The task is to find a band gap of 5.71 eV, within 0.20 eV, among 10 crystals of space group P6_3/mmc. Candidates are calculated one at a time using HSE06 in VASP. The following table gives the known mean atomic mass for all candidates.

```
candidate	mean atomic mass (u)
YAgO2	57.2
SiO2	20.0
LaCuO2	58.6
Li2CO3	12.3
AlCuO2	30.6
AlAgO2	41.7
CdO	64.2
InAgO2	63.7
LiLaO2	44.5
GaAgO2	52.4
```

Among crystals of space group P6_3/mmc, a higher mean atomic mass has mostly gone with a smaller band gap in earlier results, and the search uses this as a guide. Starting with LiLaO2, we obtain 4.56 eV. The value is short of the target, so we pick AlCuO2, whose mean atomic mass is lower at 30.6 u. The calculation gives 3.49 eV. Contrary to the rule of thumb, the result for AlCuO2 is further from the target. So the mean atomic mass does not fully determine the outcome. The search goes on. To raise the value, the next candidate has a lower mean atomic mass. This is Li2CO3 at 12.3 u, giving 5.79 eV. This is within the tolerance, so this crystal is the one sought.